### The lattice parameter a of La2MoSbSe2 (P-4m2) as a function of pressure

Using Quantum ESPRESSO with PBE, we search for the pressure giving La2MoSbSe2 (P-4m2) a lattice parameter a of 4.049 Å, within 0.002 Å. We can run at 0, 1, 2 and 3 GPa only.

A first run at 0 GPa returns 4.064 Å.

So far the result is too high. Given that pressure usually shortens the lattice parameters, 1 GPa is the natural next step, and it gives 4.048 Å.

That is close enough to the target of 4.049 Å, and the search stops here.